The pressure of AlFe (CsCl type) is to be brought to -12.7 GPa, with a tolerance of 0.7 GPa, by varying the volume per atom. All values are obtained from PBE calculations in the unnamed plane-wave code. The settings at which a calculation may be performed are restricted to 11.743, 11.802, 12.321 and 12.925 Å³.

The search is begun at 11.802 Å³, where 0.0 GPa is found. It is known that a smaller volume means a higher pressure. With the current value too high, the setting is therefore moved to 12.321 Å³, and -6.6 GPa is obtained. If the last two points are joined by a straight line, the target is met at roughly 12.801 Å³. At 12.925 Å³, the nearest setting that can be used, the result is -13.0 GPa. This is within the tolerance, and the search is ended.

For reference, every run is summarized below in the order of execution.

```json
[
  {"volume per atom (Å³)": 11.802, "pressure (GPa)": 0.0},
  {"volume per atom (Å³)": 12.321, "pressure (GPa)": -6.6},
  {"volume per atom (Å³)": 12.925, "pressure (GPa)": -13.0}
]
```